We look for the biaxial strain in the (001) plane that brings the minimum direct gap of Mo4Te5Se3 (Pm) to 0.84 eV, within 0.01 eV, using rev-vdW-DF2 calculations in VASP. Only the settings -3, -2, -1 and 0 % are available for calculation.

At 0 %, the calculation returns 0.87 eV.

No setting lies past the first one, and that first run gives a value that is too high. The search therefore turns to the remaining side and tries -1 %, which produces 0.83 eV.

This result lies close enough to the target of 0.84 eV, and the search ends after two runs.

Between the runs, an interpolation puts the exact target of 0.84 eV at about -0.75 %.